The goal is a minimum direct gap of 0.77 eV for GaIn3P4 (P-43m), give or take 0.01 eV. The question is what strain along [110] under uniaxial stress gets there. We use PBEsol calculations in Quantum ESPRESSO 7.5 to find out. Runs were possible at a fixed set of settings only. These were -3.6, -2.4, -1.2 and 0 %.

The search begins at −1.2 %, with a result of 0.73 eV. That is too low. One run does not show which way to go, so we try −2.4 %. It gives 0.69 eV.

Draw a straight line through the last two points. It reaches the target near 0.0 %. At 0 %, the nearest option, the result is 0.77 eV. The value is within the tolerance. No further runs are needed.